At which biaxial strain in the (100) plane does the density of Ba2IrO4 (I4/mmm) reach 8.243 g/cm³, within 0.010 g/cm³? Calculations with PET-MAD-S 1.6 in UPET answer this. Runs could be performed at -0.8, 0, +0.8 and +1.6 % and at no other settings.

The search begins at 0 %, which gives 8.217 g/cm³.

Here the value was too low, and stretching a crystal usually lowers its density. The next setting chosen on that basis was −0.8 %, giving 8.282 g/cm³. Between −0.8 % and 0 %, which are neighbours among the available settings, the target of 8.243 g/cm³ is crossed, yet both results miss the tolerance. Of these, 0 % comes closest at 8.217 g/cm³. Linear interpolation places the target near −0.32 %.